At which biaxial strain in the (0001) plane does the mean nearest-neighbour distance of TiWCN (P-3m1) reach 2.172 Å, within 0.001 Å? We answer this with SevenNet-l3i5 calculations in SevenNet. We pick the answer from -1.5, -0.75, 0, +0.75 and +1.5 %, because those are the only settings we can run.

We begin with 0 %, which gives 2.176 Å. With the value too high, we turn to −0.75 %, because stretching a crystal usually moves its atoms apart. This run gives 2.172 Å. This lies within the tolerance, so the search stops here after two runs.